The Fermi velocity of Ta (bcc) is to be brought to 5.89 ×10⁵ m/s, within 0.03 ×10⁵ m/s, by choosing the biaxial strain in the (001) plane. The calculations use SIESTA with optB88-vdW. Calculations can be done at 0, +1, +2 and +3 % and at no other setting.

The search begins at +2 %, with a result of 5.70 ×10⁵ m/s. This is too low, and one run does not show which way to go, so a second run is made at +1 %. It gives 5.89 ×10⁵ m/s. The result lies close enough to 5.89 ×10⁵ m/s, so the search stops after two runs.